Matching a target minimum direct gap within crystals that contain gallium

The study searches 16 crystals that contain gallium for one with a minimum direct gap of 2.80 eV, within 0.10 eV. We compute the minimum direct gap for one candidate after another, using PBE in SIESTA 5.4.2.

From earlier calculations, the formation energy of each candidate is known:

```
candidate           formation energy (eV/atom)
ZrGa2WO8 (Amm2)                          -2.11
AlGa2In3N6 (Cm)                          -0.45
SrScGaO4 (I4mm)                          -2.66
YScGaN3 (P3m1)                           -1.34
LaGaBi2O6 (R3)                           -1.83
GaIn3Cd2O8 (R-3m)                        -1.47
GaInN2 (R-3m)                             0.06
Sc3AlGaN5 (R3m)                          -1.55
Al2Ga2GeO8 (C2/m)                        -2.24
Al2GaIn3N6 (Cm)                          -0.54
VGaO4 (Cmmm)                             -2.06
Y5GaN6 (P3m1)                            -1.51
AlGa2SbAs2 (I-4m2)                       -0.31
Sc2GaInN4 (Cmmm)                         -1.00
Ga2O3 (Cmcm)                             -1.57
YGa3O6 (R3)                              -2.29
```

Among crystals that contain gallium, a higher formation energy mostly goes with a smaller minimum direct gap, according to earlier results. The search uses this to pick the next candidate.

For GaIn3Cd2O8, the first candidate, we obtain a minimum direct gap of 0.95 eV. The result falls short of the target. We therefore pick SrScGaO4, whose formation energy is lower at -2.66 eV/atom, and obtain 3.46 eV. A linear estimate from the last two results suggests a formation energy of about -2.35 eV/atom. Among those left, YGa3O6 is nearest, at -2.29 eV/atom. Its result is 2.79 eV. The search therefore ends with this crystal after three runs.